# Locating a crystal of specified ionisation energy among films that contain aluminium

The task is to find, among 10 films that contain aluminium, one with an ionisation energy of 5.360 eV to within 0.040 eV. Candidates are calculated one by one with RPBE in SIESTA 5.4.2. The crystal structures had previously been relaxed with PBE. The following table gives, for each candidate, the band gap as found in earlier calculations.

```
candidate        crystal structure    film  band gap (eV)
AlAs(11-20)               wurtzite   8.1 Å            1.8
AlGaPN(11-20)                 P3m1   8.9 Å            0.7
Al5As4P(100)                  Imm2   6.0 Å            0.3
AlGa4P5(100)                 I-4m2   7.8 Å            1.4
ScAlO3(001)                   C2/m  12.8 Å            3.8
AlCuSe2(110)                 I-42d  10.0 Å            1.3
Sc2AlN3(001)                I4/mmm   6.5 Å            0.8
ScAl3Ga2N6(010)               C2/m   8.9 Å            0.3
AlGaS3(100)                   C2/m  22.7 Å            1.4
AlIn4As5(11-20)                R3m   4.3 Å            1.8
```

The choice is guided by earlier results for films that contain aluminium, in which a larger band gap is mostly accompanied by a higher ionisation energy.

Starting with ScAlO3(001), one obtains 5.795 eV.

The value lies above the target, so AlAs(11-20), whose band gap of 1.8 eV is smaller, is calculated next, giving 5.340 eV.

This crystal meets the target within the tolerance and is the one sought, found after two runs.